Which of the crystals that contain titanium has the wanted density

The question is which of these 12 crystals that contain titanium has a density of 5.329 g/cm³, within 0.100 g/cm³. The density is calculated with vdW-DF-C09 in SIESTA, one candidate at a time.

The following list gives the mean atomic mass of each candidate, known in advance.

| candidate | structure | mean atomic mass (u) |
|---|---|---|
| NaScTi2O6 | P4/mmm | 26 |
| TiNF | half-Heusler | 27 |
| HfTi3N4 | Pm-3m | 47 |
| TiNbN2 | P-6m2 | 42 |
| BaTiAl2O6 | P4/mmm | 34 |
| TiAl3 | I4/mmm | 32 |
| ZrTiGe2 | Pmn2_1 | 71 |
| BaSrTi2O6 | Pm | 42 |
| Ti5C2N3 | R-3m | 31 |
| LaTi2SbO6 | Cm | 45 |
| Ba2HfTiO6 | Fm-3m | 60 |
| TiC | rock salt | 30 |

The choice follows a trend seen in earlier results for crystals that contain titanium: those with a higher mean atomic mass mostly have a higher density as well.

Starting with NaScTi2O6, the calculated density is 3.914 g/cm³. The last result lies below the target. Going to a higher mean atomic mass, the choice is TiNbN2 with 42 u, giving 6.880 g/cm³. A straight line through the last two results puts the target at a mean atomic mass of about 34 u. Of the remaining candidates, BaTiAl2O6 comes closest with 34 u, and it gives 5.372 g/cm³. This is close enough to 5.329 g/cm³, and the search ends here after three runs.